For GaN (zinc blende), the pressure is varied until the volume per atom comes to 11.598 Å³ within 0.010 Å³, with each run calculated by PBE in SIESTA 5.4.2. For now, the runs are limited to the settings 0, 1.5, 3 and 4.5 GPa.

The search begins at 0 GPa, which gives 11.892 Å³. So far the result is too high. It is known that pressure lowers the volume per atom. Following this, the search moves to 3 GPa and obtains 11.687 Å³. Following a linear estimate from the last two results, the target lies near 4.3 GPa, so the next run is at 4.5 GPa. It gives 11.600 Å³. This meets the target: at 4.5 GPa the value is 11.600 Å³, after three runs.